Question: what biaxial strain in the (0001) plane gives W2TeSe3 (P3m1) a minimum direct gap of 0.971 eV, within 0.030 eV? Runs at several settings with r2SCAN+rVV10 in VASP answer it. The calculations are limited to -3, -1.5, 0, +1.5 and +3 %, and no other settings are possible.

A first calculation at −1.5 % gives 1.372 eV. The value is above the target. With a single point the direction is not yet known, so we try +1.5 % next and get 0.965 eV.

With this, the target 0.971 eV is met within the tolerance. The search is complete. If the runs are interpolated, the value 0.971 eV is reached at roughly +1.46 %.